This search looks for the biaxial strain in the (0001) plane that brings the effective electron mass of Mo2TeSeS2 (P3m1) to 0.54 mₑ. A deviation of up to 0.01 mₑ is accepted. All runs use r2SCAN+rVV10 in VASP. The set of possible settings was limited to -3, -2, -1 and 0 %.

At 0 %, the calculation yields 0.67 mₑ.

Since the first setting lies at one end of the range, a result that is too high leaves only one side open. The search moves to −2 %. This run gives 0.54 mₑ. This is close enough to the target value of 0.54 mₑ. The search therefore ends.